Our question is this: which biaxial strain in the (010) plane brings the mean nearest-neighbour distance of Si9GeC2 (Cm) to 2.063 Å, to within 0.003 Å? To find out, we run calculations with PET-OMAD-S in UPET. The available settings are -3, -1.5, 0, +1.5 and +3 %, and runs can only be done at these values.

We start at 0 % and get 2.071 Å.

The current result is too high. We can use what we know, namely that stretching a crystal usually moves its atoms apart, to pick -3 % as the next setting. It gives 2.045 Å.

A straight line through the last two runs reaches the target at about -0.9 %. The nearest setting available is -1.5 %, and it gives 2.058 Å.

Between -1.5 % and 0 % there are no other settings to try, and the target of 2.063 Å falls between their results. Neither result is within the tolerance, though. The best we have is -1.5 %, at 2.058 Å. A straight-line estimate puts the target at about -0.9 %.